At what share of Ge replaced by Si does Ge3N4 (I-43d) reach a bulk modulus of 256.45 GPa, to within 2.00 GPa? Calculations with PBEsol in the unnamed code answer this. Any answer must be taken from the settings that can actually be run, which are 0, 16.7, 50, 83.3 and 100 %.

We start at 50 %, which gives 227.97 GPa. This is below the target. With only one point, the direction is not yet clear, so we try 0 % next, which gives 188.41 GPa. On a straight line through the two most recent points, the target would be met at about 86 %. The closest available setting, 83.3 %, gives 250.13 GPa. That was a move in the right direction, though not far enough, so we go on to 100 %, which gives 260.57 GPa. The target of 256.45 GPa sits between the values for the adjacent settings 83.3 % and 100 %, and neither lies within the tolerance. The search therefore stops with no setting found. The best of the two is 100 %, at 260.57 GPa, and linear interpolation suggests the target would be reached at about 93 %.